Using VASP and PBE, we sought the strain along [100] under uniaxial stress at which the density of Ba2HfPbO6 (P4/mmm) comes to 7.933 g/cm³, with a tolerance of 0.010 g/cm³. The calculations are limited to 0, +1.5, +3 and +4.5 %.

First result: 8.066 g/cm³, at 0 %. +1.5 % is run next, because the value is too high and stretching a crystal usually lowers its density. It gives 7.998 g/cm³.

A straight line through the last two runs reaches the target near +2.9 %. The nearest available setting, +3 %, gives 7.929 g/cm³. The result is within tolerance, which ends the search after three runs.

The full sequence of runs is given below.

```
strain (%)  density (g/cm³)
0                     8.066
1.5                   7.998
3                     7.929
```